Sought is the strain along [010] under uniaxial stress at which RhTe2 (Pnnm) has a volume per atom of 23.52 Å³, within 0.01 Å³. Calculations with PBEsol in VASP are used. Only -0.5, 0, +0.5 and +1 % are supported as settings for new runs.

The first run, at 0 %, gives 23.44 Å³. It is known that stretching a crystal usually gives it more volume. With the current value too low, +0.5 % was therefore chosen next, and 23.47 Å³ was obtained.

A straight line through the last two runs reaches the target at about +1.33 %. The nearest available setting is +1 %, which gives 23.52 Å³. This is within the tolerance, and the search ends.